The aim was to find which of 10 crystals of space group C222_1 had a band gap of 5.559 eV, within 0.050 eV. The band gap was calculated with PBEsol in GPAW, one candidate at a time.

Values of the formation energy, taken from earlier calculations, were available for all candidates and are listed below.

<table>
<tr><th>candidate</th><th>formation energy (eV/atom)</th></tr>
<tr><td>K4ZnAs2</td><td>−0.408</td></tr>
<tr><td>K4ZnBi2</td><td>−0.347</td></tr>
<tr><td>Ga3SbAs2</td><td>−0.235</td></tr>
<tr><td>AlGa2Sb3</td><td>−0.130</td></tr>
<tr><td>AlPO4</td><td>−2.620</td></tr>
<tr><td>K4ZnSb2</td><td>−0.402</td></tr>
<tr><td>K4ZnP2</td><td>−0.366</td></tr>
<tr><td>TlFeNiTeS</td><td>−0.228</td></tr>
<tr><td>CsLaSi4</td><td>−0.168</td></tr>
<tr><td>AlIn2Sb3</td><td>−0.097</td></tr>
</table>

The choice of candidates followed earlier results for crystals of space group C222_1, in which a higher formation energy mostly came with a smaller band gap. The search started with K4ZnAs2, for which the result was 0.871 eV. The result fell short of the target, and AlPO4, whose formation energy was −2.620 eV/atom, was chosen for its lower formation energy. It gave 5.564 eV. This was the crystal that had been looked for, and the search ended.